Which of 10 crystals that contain indium has a formation energy of -0.511 eV/atom, within 0.100 eV/atom? The formation energy is calculated for one candidate at a time with r2SCAN in VASP 6.6.1. Known values of mean atomic mass for the candidates:

```
candidate	structure	mean atomic mass (u)
Al3Ga2InN6	P31m	35
AlIn3O6	R32	47
In4Te5O	Cm	111
InAgSnO4	Pmc2_1	58
InAlSb2	R3m	96
LiIn3P2Te2	P-4m2	84
ScAl2In2N5	I-4m2	40
Y5In3O12	P1	49
Ba2NbInO6	Fm-3m	58
InAu2Sb3	P3m1	146
```

Trend from earlier results, limited to crystals that contain indium: higher mean atomic mass, mostly higher formation energy. Candidates are picked accordingly.

Run 1 is Y5In3O12. Its formation energy is -3.110 eV/atom.

The result falls short of the target. Next is a crystal with a higher mean atomic mass, InAu2Sb3 (146 u), which gives 0.004 eV/atom.

Since the value is above the target, a candidate with a lower mean atomic mass follows: In4Te5O, at 111 u. Result: -0.562 eV/atom.

The target value -0.511 eV/atom is met by this crystal, and the search stops.